Which of 10 crystals of space group Cc has a band gap of 2.16 eV, within 0.10 eV? Candidates are calculated one at a time with SCAN in GPAW. Relaxation of the structures was done separately, with r2SCAN, ahead of these runs. For guidance, the table gives the known mean atomic mass of every candidate.

```json
[
  {"candidate": "SiGeN2O", "mean atomic mass (u)": 28.9},
  {"candidate": "AlAgSeS", "mean atomic mass (u)": 61.5},
  {"candidate": "AlCuSeS", "mean atomic mass (u)": 50.4},
  {"candidate": "TiSiN2O", "mean atomic mass (u)": 24.0},
  {"candidate": "ZrSiN2O", "mean atomic mass (u)": 32.7},
  {"candidate": "AlAuSeS", "mean atomic mass (u)": 83.7},
  {"candidate": "AlInS3", "mean atomic mass (u)": 47.6},
  {"candidate": "Si3Ge4Sn", "mean atomic mass (u)": 61.7},
  {"candidate": "GaInS3", "mean atomic mass (u)": 56.1},
  {"candidate": "SrCaInPd2", "mean atomic mass (u)": 91.1}
]
```

Previous data on crystals of space group Cc link a higher mean atomic mass to a smaller band gap in most cases, and that steers which candidate comes next. First candidate: AlAgSeS, with a band gap of 2.04 eV. Since this falls short, a candidate with a lower mean atomic mass is chosen: GaInS3 (56.1 u), which returns 1.74 eV. So the rule of thumb fails for GaInS3, whose result moved away from the target. Other factors besides mean atomic mass are at work, and the search continues. With the value too low, AlCuSeS comes next for its lower mean atomic mass of 50.4 u, and it gives 1.84 eV. The linear estimate from the last two results is a mean atomic mass of about 32.2 u. Of the crystals left, ZrSiN2O, at 32.7 u, is nearest, and it gives 3.81 eV. The two most recent results, joined by a straight line, point to a mean atomic mass of roughly 47.5 u. AlInS3, with 47.6 u, is the nearest remaining candidate, and its calculation gave 2.12 eV. This is the crystal we were looking for, so the search stops here.